Here we look for a biaxial strain in the (0001) plane that brings the mean nearest-neighbour distance of Mg6Te2SeS3 (P31m) to 2.5126 Å. The tolerance is 0.0004 Å. The runs use PET-OMAD-S in UPET 0.3.1. Pick from -0.5, 0, +0.5 and +1 %. Those are the only settings we can run.

Our first setting is +1 %. It gives 2.5213 Å. With the value too high, we look to what we know: stretching a crystal usually moves its atoms apart. This points to +0.5 %, which gives 2.5184 Å. Draw a straight line through the last two results. It hits the target near -0.50 %. We run at -0.5 %, the closest setting we have, and get 2.5124 Å. That is within the tolerance, so the search stops here.